## The mean nearest-neighbour distance of Ge2CO2 (I-4m2) as a function of biaxial strain in the (001) plane

The question for Ge2CO2 (I-4m2) is which biaxial strain in the (001) plane puts its mean nearest-neighbour distance at 1.860 Å, allowing 0.001 Å either way. We find out with PBE+D3 calculations in CP2K 2026.2. The settings available for the runs were -0.5, 0, +0.5 and +1 %, and no others.

Starting with 0 %, we get 1.857 Å. The value so far is too low. Since stretching a crystal usually moves its atoms apart, the next setting should lie on the side that corrects this, so we try +0.5 %, which gives 1.860 Å. With this result inside the tolerance, we can stop the search.